We're looking among 9 crystals with the cubic Laves structure for one with a density of 9.80 g/cm³, to within 0.60 g/cm³. We work through them one by one, using PBE in the unnamed plane-wave code.

The table below gives the mean atomic mass for all candidates, known in advance.

| candidate | mean atomic mass (u) |
|---|---|
| Ga2I | 88.8 |
| PtIr2 | 193.2 |
| RhOs2 | 161.1 |
| NaTi2 | 39.6 |
| MgGe2 | 56.5 |
| Os2W | 188.1 |
| Zr2Ta | 121.1 |
| Sc2Cd | 67.4 |
| BaW2 | 168.3 |

Looking at earlier results for crystals with the cubic Laves structure, we see that a higher mean atomic mass usually comes with a higher density. That tells us where to look.

Starting with PtIr2, the result is 19.99 g/cm³. The value being too high, the search turns to Zr2Ta, which has a lower mean atomic mass (121.1 u). Its calculated value is 9.46 g/cm³. So this is the crystal we were looking for.